Target: a maximum zone-centre phonon frequency without LO shift of 692.67 cm⁻¹ ± 70.00 cm⁻¹. Candidates: 11 crystals that contain calcium. Method: PBEsol, VASP, one candidate per run.

The candidates and their mean nearest-neighbour distance, as obtained in earlier calculations, are set out below.

| candidate | mean nearest-neighbour distance (Å) |
|---|---|
| CaSnB2O6 (R-3) | 1.5490 |
| Ca3BiP (Pm-3m) | 2.8998 |
| Ca2TiSiO6 (P4/mmm) | 1.9638 |
| CaHfN2 (I4_1/amd) | 2.2093 |
| Ca2HgC3N6 (C2/m) | 1.5346 |
| SrCa2Te3 (P-3m1) | 3.1830 |
| CaHfN2 (R-3m) | 2.2808 |
| Ca2AsI (R-3m) | 3.0041 |
| CaC2 (I4/mmm) | 1.6884 |
| Ca2Ge (antifluorite) | 3.0820 |
| CaLiGaAs2 (P3m1) | 2.5645 |

Among crystals that contain calcium, earlier calculations indicate that a larger mean nearest-neighbour distance usually goes with a lower maximum zone-centre phonon frequency without LO shift, and the search is guided accordingly. CaSnB2O6 is calculated first, giving a maximum zone-centre phonon frequency without LO shift of 1222.11 cm⁻¹. Too high. Moving to a larger mean nearest-neighbour distance, the search takes Ca2TiSiO6, whose mean nearest-neighbour distance is 1.9638 Å, and obtains 839.39 cm⁻¹. The last two results, taken on a straight line, point to a mean nearest-neighbour distance of about 2.1228 Å. The next candidate is therefore CaHfN2 (I4_1/amd) (2.2093 Å), giving 558.34 cm⁻¹. Search concluded without a match. On the results so far and the selection rule, the sought crystal should have a mean nearest-neighbour distance between 1.9638 Å and 2.2093 Å, yet none of the remaining candidates falls within that interval. The closest value obtained was that of CaHfN2 (I4_1/amd), at 558.34 cm⁻¹.